### Finding the biaxial strain in the (001) plane that gives ZrHf3Ti2N6 (Pm) a target strain normal to the plane

We determine the biaxial strain in the (001) plane at which the strain normal to the plane of ZrHf3Ti2N6 (Pm) reaches 1.5 % within 0.1 %, using PET-OMAD-S calculations in UPET. The accessible settings are limited to -1.5, -0.75, +0.75 and +1.5 %.

We start at +0.75 % and obtain −0.7 %. The value so far is too low. Since a crystal that is stretched in a plane usually gets thinner across it, the next run uses −0.75 % and gives 0.7 %. A straight line through the last two runs reaches the target near −1.61 %. The nearest available setting, −1.5 %, gives 1.5 %. The result agrees with the target of 1.5 % within the tolerance, and the search is complete.